The transverse strain of Si4Ge5Sn (R3m) should come to 0.162 %, within 0.030 %. Runs with PBEsol in VASP 6.6.1 search for the strain along [0001] under uniaxial stress that gives it. Settings are limited to -1.6, -0.8, +0.8 and +1.6 %.

At -1.6 %, the first run gives 0.331 %. The current result is too high. This points to -0.8 %, because a crystal that is stretched in one direction usually shrinks across it, and the run at -0.8 % gives 0.165 %. This is within tolerance of the target, so the search ends.